The question is which pressure gives VO2 (P4_2/mnm) a lattice parameter a of 4.48 Å, allowing a deviation of 0.01 Å. I answer it with the unnamed code, at the PBEsol level. I can only run calculations at the following settings: 0, 2.5, 5 and 10 GPa.

At 0 GPa the result is 4.54 Å. With the value too high at this point, I use the fact that pressure usually shortens the lattice parameters. Accordingly I run 2.5 GPa next, which gives 4.52 Å. The direction was right but the step too short. At 5 GPa, further on, the result is 4.51 Å. On a straight line through the last two runs the target lies at about 12.5 GPa, so I go to 10 GPa, the nearest setting on offer. It gives 4.48 Å. With 4.48 Å at 10 GPa, the target of 4.48 Å is met. The search took four runs.

The following table collects the runs I have described, kept in the order I ran them.

| pressure (GPa) | a (Å) |
|---|---|
| 0 | 4.54 |
| 2.5 | 4.52 |
| 5 | 4.51 |
| 10 | 4.48 |